Using VASP 6.6.1 with r2SCAN, I searched for the biaxial strain in the (001) plane at which the volume per atom of ZnBeTeS (Cm) comes to 20.4 Å³, within 0.1 Å³. The settings we could run are -1.6, -0.8, 0, +0.8 and +1.6 %. Nothing in between was computed.

Starting at 0 % gives 20.8 Å³. Stretching a crystal usually gives it more volume. Given that the value is too high, −0.8 % is the sensible next setting, and it gives 20.6 Å³. A straight line through the last two runs reaches the target at about −1.60 %. The nearest available setting is −1.6 %, which gives 20.4 Å³. That meets the target of 20.4 Å³ within the tolerance. The search is finished.